# Control of lattice parameter c in BaZnSe2 (P3m1) by pressure

This section searches for the pressure that gives BaZnSe2 (P3m1) a lattice parameter c of 7.9248 Å, with a tolerance of 0.0010 Å. All runs use PBE, as implemented in Quantum ESPRESSO. Calculations are available only at 0, 0.5, 1, 1.5 and 2 GPa.

A first calculation at 2 GPa gives 7.9145 Å.
So far the value is too low. The next setting, 1 GPa, is chosen on the side indicated by the fact that pressure usually shortens the lattice parameters, and it gives 7.9250 Å.
This meets the target: 1 GPa, with 7.9250 Å.
By interpolation, the setting for exactly 7.9248 Å is about 1.019 GPa.